We sought the biaxial strain in the (10-10) plane at which the in-plane stress of BaSi2 (CdI2 type) reaches 0.6 GPa within 0.2 GPa, using PBEsol calculations in the unnamed plane-wave code. Calculations are available only at the following settings: -1.5, -0.75, +0.75 and +1.5 %.

We began at -1.5 %, which yields -1.8 GPa. It is known that more stretching needs more tensile stress. As the value so far was too low, the search moved to -0.75 %, where the result was -0.8 GPa. Drawing a straight line through the two most recent runs gives an estimate of about +0.30 %. The nearest setting available is +0.75 %, which yields 0.7 GPa. With the target of 0.6 GPa reproduced within the tolerance, the search is complete.

The complete set of runs is given in the following table, ordered as they were performed.

\begin{tabular}{lr}
\hline
strain (\%) & in-plane stress (GPa) \\
\hline
-1.5 & -1.8 \\
-0.75 & -0.8 \\
0.75 & 0.7 \\
\hline
\end{tabular}